### Biaxial strain in the (001) plane needed for a given volume per atom of Nb2AlCu (Pmmm)

For Nb2AlCu (Pmmm), the biaxial strain in the (001) plane is adjusted until the volume per atom comes to 15.58 Å³, within 0.02 Å³. The volume per atom is calculated with PBEsol in VASP. Runs are available only at -1, 0, +1 and +2 %.

Starting at 0 %, the calculation gives 15.45 Å³. The last result was too low. The next setting was chosen on the side indicated by a known effect. That effect is that stretching a crystal usually gives it more volume. With +2 %, the value is 15.74 Å³. The last two runs, joined by a straight line, point to about +0.9 %. The next run is at +1 %, the nearest setting. It gives 15.59 Å³. No further runs are needed. The tolerance is met.